# Adjusting share of Si replaced by Ge to reach a target band gap for Si2N2O (Cmc2_1)

To identify the share of Si replaced by Ge giving a band gap of 4.65 eV (tolerance 0.10 eV) for Si2N2O (Cmc2_1), we performed RPBE calculations in SIESTA 5.4.2 at several settings. The structures employed here were taken from earlier relaxations performed with LDA. Runs are available at 0, 25, 50, 75 and 100 % and at no other settings.

A calculation at 75 % gives a value of 3.69 eV. This is too low, and since a single run does not indicate which direction to take, a second run was performed at 50 %. It gives 4.23 eV.

From the last two runs, a linear estimate puts the target at approximately 31 %. At 25 %, the closest available setting, the value is 4.65 eV. With the target of 4.65 eV now matched within the tolerance, the search ends after three runs.

For completeness, the calculations are collected in the following table in chronological order.

| share replaced (%) | band gap (eV) |
|---|---|
| 75 | 3.69 |
| 50 | 4.23 |
| 25 | 4.65 |